Which of 11 crystals of the WC type reaches a transverse speed of sound of 2.37 km/s, within 0.10 km/s? Candidates are calculated one after another with SevenNet-l3i5 in SevenNet.

Earlier calculations provide the following volumes per atom for the candidates.

```
candidate  volume per atom (Å³)
CoCu                     11.428
LiPd                     14.241
AgMo                     16.625
MoN                      10.288
NbP                      16.068
TiN                       9.908
CuRh                     13.301
AuPt                     16.861
AlP                      16.652
CoRh                     12.554
ZrHf                     23.022
```

Earlier results for crystals of the WC type show that those with a larger volume per atom mostly have a lower transverse speed of sound. This guides the choice of the next candidate.

1. Candidate one, LiPd, yields 2.01 km/s.
2. To raise the value, CoRh (volume per atom 12.554 Å³, so smaller) is tried: 2.63 km/s.
3. Estimating linearly, the target corresponds to a volume per atom of about 13.261 Å³. CuRh, at 13.301 Å³, is run next and gives 2.42 km/s.

The result lies within the tolerance, so the search stops at this crystal.